For CdS (zinc blende), the volume per atom depends on the strain along [111] under uniaxial stress. The search seeks a volume per atom of 25.996 Å³, within 0.020 Å³. The calculations use GPAW with PBE. The possible settings are -0.75, 0, +0.75 and +1.5 %. Values between them were not calculated.

The first run is made at 0 %. The result is 25.881 Å³. The last result was too low. In general, stretching a crystal usually gives it more volume. This led to +0.75 % as the next setting, with a result of 25.961 Å³. The target is still further on. The next run is made at +1.5 %. It gives 26.042 Å³. Between the neighbouring settings +0.75 % and +1.5 %, the result crosses the target of 25.996 Å³. Both results remain outside the tolerance. Of the two, +0.75 % comes closest, with 25.961 Å³. By a straight line, the target would be reached at about +1.07 %.

The table below lists all runs described above, in the order in which they were made.

<table>
<tr><th>strain (%)</th><th>volume per atom (Å³)</th></tr>
<tr><td>0</td><td>25.881</td></tr>
<tr><td>0.75</td><td>25.961</td></tr>
<tr><td>1.5</td><td>26.042</td></tr>
</table>